Finding a crystal with the right formation energy among crystals that contain tungsten

The question here is which of 12 crystals that contain tungsten has a formation energy of -0.43 eV/atom, within 0.02 eV/atom. We calculate the formation energy one candidate at a time with PET-OMat-S in UPET 0.3.1. The table below lists the mean nearest-neighbour distance for each candidate, taken from earlier calculations.

| candidate | mean nearest-neighbour distance (Å) |
|---|---|
| TiAl2W (Pmmm) | 2.71 |
| Ta2W3 (Fmmm) | 2.76 |
| HfW2Si3Ge3 (I4mm) | 2.67 |
| Hf2WMo2C5 (R-3m) | 2.22 |
| NbWCN (Pm) | 2.06 |
| Ni2Pt2WMo3 (Pmm2) | 2.69 |
| TaW3 (Ama2) | 2.64 |
| AlW (Cmme) | 2.70 |
| W3Mo2 (I4/mmm) | 2.75 |
| Zr2W3N5 (I4/mmm) | 2.19 |
| FeW3 (Fm-3m) | 2.68 |
| TiCo2W (P4/mmm) | 2.59 |

Earlier results give a useful rule for crystals that contain tungsten: where the mean nearest-neighbour distance is larger, the formation energy is mostly higher as well. We let this guide the choice. We start with AlW, and its formation energy comes out as 0.07 eV/atom. The result exceeds the target. The next choice, Zr2W3N5, has a smaller mean nearest-neighbour distance of 2.19 Å and gives -0.61 eV/atom. With the value below the target, Hf2WMo2C5 is tried next for its larger mean nearest-neighbour distance of 2.22 Å. The result is -0.33 eV/atom. One thing to write down before we move on: this search finished without a hit. The rule we searched by and the numbers so far both point to a mean nearest-neighbour distance between 2.19 Å and 2.22 Å, yet none of the candidates left untried has one in that range. Of everything we ran, Hf2WMo2C5 came closest, at -0.33 eV/atom.